We searched for the biaxial strain in the (100) plane that gave SnO (P4/nmm) a density of 6.35 g/cm³, within 0.01 g/cm³. The calculations used PBE+D3(BJ) in VASP 6.6.1. We could run the calculations at -1.6, -0.8, 0, +0.8 and +1.6 % and at no other settings.

At 0 %, the first run gave 6.40 g/cm³. We had a value that was too high. The physics was clear: stretching a crystal usually lowers its density. So +0.8 % came next. Its result was 6.35 g/cm³. That fell within the tolerance. No further run was needed.